Search among crystals that contain sulfur for a crystal with a given effective hole mass

The aim is to find, among 8 crystals that contain sulfur, a crystal whose effective hole mass is within 0.03 mₑ of 0.29 mₑ. Each candidate is calculated in turn with LDA in CP2K 2026.2. The calculations use structures previously relaxed with rev-vdW-DF2.

The table lists the band gap of each candidate from previous calculations.

```
candidate	band gap (eV)
Ge8Te4Se3S (Pm)	0.31
MnBi2S4 (R-3m)	0.65
MoSeS (P-6m2)	0.65
Sn2SeS (Pmn2_1)	0.52
ScGe2SbS5 (P3m1)	0.71
Ge4Se3S (Pmc2_1)	0.68
GeSb2Te2S2 (R3m)	0.47
MnSnP2S6 (C2)	0.95
```

Since earlier results for crystals that contain sulfur show that a larger band gap mostly goes with a larger effective hole mass, the choice follows this trend.

We start with MoSeS, whose effective hole mass comes out as 0.81 mₑ. The value exceeds the target, so Ge8Te4Se3S, with a smaller band gap of 0.31 eV, comes next and gives 0.27 mₑ. This result is within tolerance of the target, so this is the crystal sought.